### Setting the minimum direct gap of MoO3 (P2_1/m) by strain along [100] under uniaxial stress

The aim is to find the strain along [100] under uniaxial stress at which MoO3 (P2_1/m) has a minimum direct gap of 3.9 eV within 0.1 eV, using HSE06 calculations in VASP. Crystal structures were taken from earlier r2SCAN+rVV10 relaxations. Runs are available only at -3, -1.5, 0, +1.5 and +3 %.

Run 1 at -3 %: 3.5 eV. The first result, obtained at the outermost setting, is under the target. All remaining settings therefore lie in one direction, and the next run, with 0 %, gives 4.2 eV.

The last two results, joined by a straight line, point to about -1.3 %. We run the nearest available setting, -1.5 %, and obtain 3.9 eV. This is within the tolerance, and the search ends.